How the strain along a shortest lattice vector under uniaxial stress controls the electron affinity of BiSbTe2Se (single layer)

For BiSbTe2Se (single layer), where does the electron affinity hit 4.496 eV, to within 0.020 eV, as we vary the strain along a shortest lattice vector under uniaxial stress? We find out with PBEsol in GPAW with local orbitals. Keep in mind, though, that runs are possible at -3, -1.5, 0, +1.5 and +3 % and nowhere in between.

The first run is at -1.5 %, and it comes out at 4.167 eV.

We're too low, and we need a second point to see the trend, so we run at +1.5 %. The result is 4.370 eV.

A straight line through the last two runs reaches the target at about +3.4 %. The nearest setting we can use is +3 %, and it gives 4.492 eV.

That result is within the tolerance, and the search ends.